Tuning the lattice parameter a of Ti2O (CdI2 type) through the pressure

The aim of this part of the work was to locate the pressure for which the lattice parameter a of Ti2O (CdI2 type) equals 2.9969 Å within a tolerance of 0.0020 Å. The calculations were carried out with GFN1-xTB in tblite. Since runs are possible only at 0, 2, 4 and 6 GPa, the answer is restricted to these values.

The search started from 6 GPa, which gives a value of 2.9751 Å.

It is known that pressure usually shortens the lattice parameters. As the current result was too low, this pointed to 4 GPa as the next setting, and the run there gave 2.9864 Å.

Drawing a straight line through the last two points suggests that the target is reached at roughly 2.1 GPa. At the nearest available setting, 2 GPa, the calculation yields 2.9979 Å.

The result is thus within the tolerance, and the search concluded after three runs in total.